**Finding the strain along [001] under uniaxial stress that gives Al4SbAs2P (Pm) a target mean nearest-neighbour distance**

I searched for the strain along [001] under uniaxial stress at which the mean nearest-neighbour distance of Al4SbAs2P (Pm) comes to 2.451 Å, with a tolerance of 0.001 Å, running PBEsol in VASP. For this I'm restricted to runs at 0, +0.8, +1.6 and +2.4 %.

At 0 % the first calculation gives 2.447 Å. At this point the value is too low. Since stretching a crystal usually moves its atoms apart, I moved to +0.8 %, which gave 2.451 Å. That falls inside the tolerance, and the search took two runs in total.